Search for the biaxial strain in the (0001) plane that gives Ti2MnSnO6 (R3) a target density

The question is at which biaxial strain in the (0001) plane the density of Ti2MnSnO6 (R3) reaches 5.157 g/cm³, within 0.008 g/cm³. Calculations with CHGNet 0.3.0 in the chgnet package answer it. The set of accessible settings is limited to -1, 0, +1 and +2 %.

At 0 %, the first run gives 5.113 g/cm³. Status: the value is too low. Known relation: stretching a crystal usually lowers its density. Next setting: −1 %. Result: 5.160 g/cm³. The tolerance is met. The search concludes with two runs in total. An exact 5.157 g/cm³ would follow at roughly −0.94 %, by interpolation between runs.